Crystals of three elements with a specified minimum direct gap

The task is to find, among 10 crystals of three elements, one with a minimum direct gap within 0.08 eV of 1.93 eV. Each candidate requires a separate rev-vdW-DF2 calculation in VASP. Structures: relaxed with rVV10 prior to these calculations.

For every candidate the mean atomic mass is available in advance:

| candidate | mean atomic mass (u) |
|---|---|
| WMoO6 (Pm) | 47.0 |
| GeSnS2 (Pmc2_1) | 63.9 |
| Sc2PbTe4 (R-3m) | 115.4 |
| H9C11O (P-1) | 7.5 |
| W2MoS6 (Cm) | 72.9 |
| Ga4TeSe3 (P3m1) | 80.4 |
| In2Ge2O5 (P-3m1) | 50.5 |
| Y2Ge2O5 (P-3m1) | 44.8 |
| AlB2N3 (Amm2) | 15.1 |
| Sc2SnTe4 (R-3m) | 102.7 |

Earlier results for crystals of three elements show that those with a higher mean atomic mass mostly have a smaller minimum direct gap. This guides the choice of the next candidate.

1. Calculation begins with Sc2SnTe4, which gives 0.76 eV.
2. Too low. Next: In2Ge2O5, with a lower mean atomic mass (50.5 u). Result: 0.39 eV.
3. The result for In2Ge2O5 runs counter to the expected trend and moves away from the target, which shows that more than the mean atomic mass is involved. Further candidates are calculated. Since the value lies below the target, H9C11O is chosen for its lower mean atomic mass of 7.5 u. It yields 1.97 eV.

The tolerance is met, and this crystal is the one looked for. The search took three runs.